Among 12 crystals of space group Fmm2, a crystal with a minimum direct gap of 3.72 eV, within 0.20 eV, is sought. Candidates are calculated one after another with HSE06@PBE, using GPAW. The geometries were not optimized with the present method. They had been relaxed with PBEsol in advance. The table below gives the known mean atomic mass of every candidate.

```
candidate     mean atomic mass (u)
Si3Ge2C3                        33
Rb2Zr2Au2PN3                    82
Mg2Cd2Te3Se                     92
In8AsP7                         76
MgZnO2                          30
Cs2Zr2Au2PN3                    92
Si3SnO8                         28
ZrSi3O8                         25
Si3GeO8                         24
HfSi3O8                         33
CsRbPt3S4                      104
Cs2Pt3Se2S2                    119
```

Earlier results for crystals of space group Fmm2 show that those with a higher mean atomic mass mostly have a smaller minimum direct gap. This guides the choice of candidates.

The search starts with ZrSi3O8, for which the calculation gives 6.56 eV.

Since the value exceeds the target, the next candidate should have a higher mean atomic mass. The calculation for In8AsP7, whose mean atomic mass is 76 u, gives 1.18 eV.

This is below the target, so a crystal with a lower mean atomic mass is taken next. The choice is Si3Ge2C3, whose mean atomic mass is 33 u, and it gives 1.11 eV.

The result for Si3Ge2C3 moved away from the target, contrary to the rule of thumb, which shows that the mean atomic mass is not the only factor. The search continues. Since the value falls short of the target, the next candidate should have a lower mean atomic mass. The calculation for Si3SnO8, whose mean atomic mass is 28 u, gives 5.41 eV.

This is above the target, so a crystal with a higher mean atomic mass is taken next. The choice is MgZnO2, whose mean atomic mass is 30 u, and it gives 3.61 eV.

This crystal is therefore the one sought, and the search ends here.